# Finding the pressure that gives Cs4I3Br (Im-3m) a chosen mean nearest-neighbour distance

This search looks for the pressure that gives Cs4I3Br (Im-3m) a mean nearest-neighbour distance of 3.84 Å, to within 0.02 Å. Each run is a PW91 calculation in GPAW 26.7.0. Runs can be made at 0, 1.5, 3 and 6 GPa only.

At 0 GPa, the first result is 3.98 Å. So far the value was too high. The search moved to 3 GPa because pressure usually brings the atoms closer together. This run gave 3.75 Å. By a linear estimate, the target lies at about 1.8 GPa. The run is made at 1.5 GPa, the nearest possible setting. It yields 3.84 Å. This is close enough to the target. The search took three runs in all.